For Ga3AlAs4 (Pmm2), we seek the biaxial strain in the (100) plane at which the density comes to 4.585 g/cm³ within 0.010 g/cm³, using PBE calculations in GPAW. Calculations are available only at -2, -1, 0, +1 and +2 %, so the answer must be chosen from these settings.

A first calculation at 0 % yields 4.657 g/cm³.

Because stretching a crystal usually lowers its density, a value that is too high calls for a move to +1 %. That setting gives 4.589 g/cm³. The target of 4.585 g/cm³ is thereby reached within the tolerance, after two runs in total.